Finding the pressure that gives VMnSbAs (P3m1) the right maximum atomic spin moment

The question is which pressure gives VMnSbAs (P3m1) a maximum atomic spin moment of 2.52 μB, within a tolerance of 0.02 μB. Each step is a calculation with PBEsol, carried out in GPAW. Because runs can only be performed at 0, 2, 4 and 6 GPa, the question comes down to choosing among these settings.

The first run, at 2 GPa, gives 2.55 μB.
Since the value is too high and the direction is not yet known, a second run is made at 0 GPa. It yields 2.65 μB.
The step took the value further from the target. Trying the other side, at 4 GPa, gives 2.47 μB.
Settings 2 GPa and 4 GPa sit next to each other in the available range, and the target of 2.52 μB falls between their results. Neither is close enough to count, however. The best that can be offered is 2 GPa, which gives 2.55 μB, together with a linear estimate of about 2.7 GPa for where the target would be reached.